We search for the biaxial strain in its plane that brings the film height of Pt2SnSe6 (single layer) to 3.007 Å, within 0.004 Å, using PET-MAD-S 1.6 calculations in UPET. Results can be obtained for 0, +0.5, +1 and +2 %, but not for intermediate or other settings.

The first run, at 0 %, gives 3.016 Å. With the value of the first run too high at the extreme setting, the search can proceed in one direction only. It continues with +0.5 %, giving 2.996 Å. The target of 3.007 Å lies between the results for 0 % and +0.5 %, which are neighbouring settings, yet neither result is within tolerance. The search ends without a match. The nearest result, 3.016 Å, comes from 0 %. Linear interpolation places the target at about +0.22 %.